Calculations with MEAM in LAMMPS 22 Jul 2025 are used to find the strain along [111] under uniaxial stress at which TiN (rock salt) has a mean nearest-neighbour distance of 2.123 Å, within 0.001 Å. Runs are restricted to -0.8, 0, +0.8 and +1.6 %.

A first run is made at 0 % and gives 2.119 Å.
The value obtained so far is too low. Since stretching a crystal usually moves its atoms apart, +1.6 % was run next, and 2.125 Å was obtained.
The last two runs, joined by a straight line, point to about +1.07 %. The nearest setting that can be used is +0.8 %, where 2.122 Å is found.
The target of 2.123 Å is thereby met within the tolerance. No further runs are needed.